This section searches 11 crystals that contain titanium for one with a transverse speed of sound of 3.51 km/s, to within 0.10 km/s. Candidates are calculated one at a time with PET-OMAD-S in UPET 0.3.1.

The following table collects the mean nearest-neighbour distance of every candidate, taken from earlier calculations.

```
candidate   structure  mean nearest-neighbour distance (Å)
TiNbSiGe         Pmmm                                2.578
TiSi3O8          Cmmm                                1.792
TiTaAl6          Cmmm                                2.696
TiNbRu6        P4/mmm                                2.689
Hf3Ti2WN6        C2/m                                2.163
Ti4TaNbRu6       Amm2                                2.658
TiV2Si6          C222                                2.485
TiCu6Mo          Pmm2                                2.518
TiTa2B6          R-3m                                1.968
LiTiAg2       Heusler                                2.739
ZrHfTi2S8        C2/m                                2.440
```

The choice was guided by a trend seen in earlier results for crystals that contain titanium, namely that a larger mean nearest-neighbour distance mostly comes with a lower transverse speed of sound.

The first calculation is made for ZrHfTi2S8 and gives 2.62 km/s. This is too low, so a crystal with a smaller mean nearest-neighbour distance is tried next: Hf3Ti2WN6, whose mean nearest-neighbour distance is 2.163 Å. It gives 3.50 km/s. With this result the search is complete: this crystal is the one that was looked for, and it took two runs to find it.